**Finding the biaxial strain in the (0001) plane that gives MoSeS (P3m1) a chosen strain normal to the plane**

The aim here is to find the biaxial strain in the (0001) plane at which the strain normal to the plane of MoSeS (P3m1) reaches -1.1 %, to within 0.1 %. This was done with calculations using PBE+D3(BJ) in VASP. Because the available runs cover just -3, -1.5, +1.5 and +3 %, the question can only be answered to the resolution of these settings.

The search began with a run at +1.5 %, giving -0.6 %.

It is known that a crystal that is stretched in a plane usually gets thinner across it. As the result up to this point was too high, this pointed towards +3 %, which gave -1.1 %. As this falls within the tolerance, no further runs were needed.